Target for ZrTiCN (P4/mmm): a mean nearest-neighbour distance of 2.2089 Å, within 0.0008 Å. I change the strain along [100] under uniaxial stress and calculate each setting with PBEsol in SIESTA 5.4.2. For this, I am restricted to runs at -1.5, 0, +1.5 and +3 %.

First setting tried: 0 %. Result: 2.2066 Å. Below target. One run is not enough to choose a direction, so next is −1.5 %, giving 2.2107 Å. I found no setting that works. Between the adjacent settings −1.5 % and 0 % the result passes through 2.2089 Å, but neither run is within tolerance. The nearer one is −1.5 % at 2.2107 Å. Drawing a straight line between the two results, I would expect the target at roughly −0.8 %.